The density of SrPtTeO6 (P312) as we varied the biaxial strain in the (0001) plane

What we set out to find was the biaxial strain in the (0001) plane that brought the density of SrPtTeO6 (P312) to 6.97 g/cm³ within 0.01 g/cm³, using LDA calculations in GPAW. Only the settings -4.5, -3, -1.5 and 0 % are admissible for the calculations.

At 0 %, the starting point, the calculation gave 6.88 g/cm³. Since stretching a crystal usually lowers its density, and our value was too low, we went to -3 % next. It came out at 7.06 g/cm³. The linear estimate from the last two runs put the target at about -1.5 %, so we went to -1.5 %, the nearest available setting. That gave 6.97 g/cm³. That fell inside the tolerance, and we were done after three runs.